## Finding the strain along [100] under uniaxial stress that gives Si4Ge3C (Amm2) a target mean nearest-neighbour distance

The task is to find the strain along [100] under uniaxial stress at which Si4Ge3C (Amm2) has a mean nearest-neighbour distance of 2.1601 Å, to within 0.0006 Å. The calculations use PET-OMAD-S in UPET. Our choice is restricted to -3, -1.5, 0, +1.5 and +3 %, because these are the only settings at which a run can be done.

At 0 %, the starting point, the result is 2.1574 Å.

The value so far is too low. Since stretching a crystal usually moves its atoms apart, the next run uses +3 %, which gives 2.1626 Å.

Drawing a straight line through the last two points, we expect the target at about +1.6 %. At +1.5 %, the nearest setting we can use, the result is 2.1601 Å.

This is close enough to 2.1601 Å, so the search is complete after three runs.